Search among 8 crystals of three elements for a minimum direct gap of 1.211 eV, within 0.100 eV. Each minimum direct gap is calculated separately, with AM05 in SIESTA. Before these calculations, the structures were relaxed with PBEsol.

For each candidate the mean atomic mass is available in advance:

```
candidate        mean atomic mass (u)
Si5GeN8 (Pm)                    23.22
AgSbF4 (Pmn2_1)                 50.94
YAlO3 (R32)                     32.78
Ti2N2O (Cmc2_1)                 27.95
MgSiN2 (Pna2_1)                 20.10
ZrHfO4 (Cmmm)                   55.62
KInSe2 (I-42d)                  77.97
ZnCdSe2 (R3m)                   83.93
```

For crystals of three elements, a higher mean atomic mass mostly goes with a smaller minimum direct gap. We use this to pick the next candidate. First candidate: YAlO3, giving 4.662 eV. Too high. Next comes a crystal with a higher mean atomic mass, ZnCdSe2 (83.93 u). Result: 0.894 eV. From the last two results, a straight line gives a mean atomic mass of about 79.63 u. The candidate KInSe2, at 77.97 u, is nearest. It gives 1.458 eV. The search ends without a match. The results so far and the search rule place the wanted mean atomic mass between 77.97 u and 83.93 u. No untried candidate has a mean atomic mass in that range. The closest result was that of KInSe2, at 1.458 eV.